At which thickness of a film with (001) faces does the ionisation energy of ZnS (P4_2/mnm) come to 6.16 eV, within 0.02 eV? Calculations with PBE+D3(BJ) in Quantum ESPRESSO 7.5 answer this. The crystal structures were relaxed with r2SCAN before these calculations. Runs are available only at the following settings: 3.8, 7.6, 11.4 and 15.2 Å.

The first run, at 11.4 Å, gives 6.05 eV. That is too low. One run does not show which way to go, so a second run follows at 15.2 Å. It gives 6.03 eV.

That moved away from the target. The next run therefore goes to the other side, to 7.6 Å, and gives 6.16 eV. That is within the tolerance, so the search ends here.